# Finding the biaxial strain in the (001) plane at which SiPbO3 (cubic perovskite) reaches a target mean nearest-neighbour distance

Target: a mean nearest-neighbour distance of 2.021 Å ± 0.003 Å for SiPbO3 (cubic perovskite). Runs with rMS-RPBEl in VASP vary the biaxial strain in the (001) plane until the target is met. Runs are possible only at -4.5, -3, -1.5 and 0 %.

Starting at -3 %, the calculation returns 1.989 Å. The value so far is too low. Since stretching a crystal usually moves its atoms apart, the next run uses 0 %. It gives 2.023 Å. That is within the tolerance. The search ends after two runs.